### Which of the single layers has the in-plane Young's modulus we are after?

The task is to find which of 15 single layers has an in-plane Young's modulus of 75.52 N/m, within 4.00 N/m. We shall calculate the in-plane Young's modulus with SevenNet-l3i5 in SevenNet, taking one candidate after another. Earlier calculations give the mean nearest-neighbour distance for every candidate, as shown here.

| candidate | mean nearest-neighbour distance (Å) |
|---|---|
| AlBN2 | 1.535 |
| C | 1.425 |
| TiS2 | 2.429 |
| TaTe2 | 2.811 |
| ZrHfBr2N2 | 2.401 |
| Si | 2.260 |
| Hf3SnS8 | 2.560 |
| GeSb2Se4 | 2.789 |
| VS2 | 2.355 |
| SnIBr | 3.089 |
| TiTe2 | 2.780 |
| NbSbC2 | 2.107 |
| TaSe2 | 2.615 |
| BeAl2S4 | 2.252 |
| Al3BN4 | 1.624 |

Among single layers, a larger mean nearest-neighbour distance has mostly gone with a lower in-plane Young's modulus in earlier results, and this helps us decide what to try next.

We start with TiTe2, whose in-plane Young's modulus comes out as 33.02 N/m. Since the value is too low, we look for a smaller mean nearest-neighbour distance. Hf3SnS8 has 2.560 Å, and its result is 59.35 N/m. A linear estimate from the last two results suggests a mean nearest-neighbour distance of about 2.425 Å. Among those left, TiS2 is nearest at 2.429 Å. Its result is 65.35 N/m. Fitting a straight line to the last two results, we expect the target near a mean nearest-neighbour distance of 2.207 Å. We try BeAl2S4, the nearest remaining candidate at 2.252 Å, and get 95.25 N/m. The last two results define a straight line that reaches the target at a mean nearest-neighbour distance of about 2.369 Å. VS2, with 2.355 Å, is the closest of the remaining crystals, and it gives 64.90 N/m. A straight line through the last two results puts the target at a mean nearest-neighbour distance of about 2.319 Å. Of the crystals left, Si comes nearest, with 2.260 Å, and it gives 76.11 N/m. This is within the tolerance, so this crystal is the one we were looking for.